## Adjustment of the volume per atom of BaCaSn2O6 (P4/mmm) through the biaxial strain in the (001) plane

The question addressed here is which biaxial strain in the (001) plane yields a volume per atom of 13.047 Å³ for BaCaSn2O6 (P4/mmm), within 0.020 Å³. It is answered by rigid-ion Morse calculations in LAMMPS 22 Jul 2025. The settings accessible to the calculations are restricted to -2.4, -1.6, -0.8 and 0 %.

A first run at -0.8 % gives 13.337 Å³. It is known that stretching a crystal usually gives it more volume. With the value so far too high, -1.6 % was therefore calculated next, giving 13.194 Å³. A straight line through the last two results reaches the target at about -2.42 %. The nearest available setting, -2.4 %, gives 13.053 Å³. This result meets the target within the tolerance. The search was accordingly concluded, three runs having been made in all.